The target is a density of 4.542 g/cm³ for Si3Ge5Sn2 (I-4m2), within 0.020 g/cm³, and the setting to be found is the biaxial strain in the (100) plane. All runs use MACE-MPA-0 in MACE. Calculations can be run only at the following settings: -1.5, 0, +1.5 and +3 %.

At 0 %, the first calculation gives 4.669 g/cm³.

The value so far is too high. Since stretching a crystal usually lowers its density, the next run moves to +1.5 %, which gives 4.583 g/cm³.

Going the same way, further than before, the run at +3 % gives 4.496 g/cm³.

The search ends without a setting inside the tolerance. Settings +1.5 % and +3 % are neighbours, and their results bracket 4.542 g/cm³ without either falling within range. Of the two, +1.5 % comes closest with 4.583 g/cm³. Interpolating linearly between them puts the target at about +2.2 %.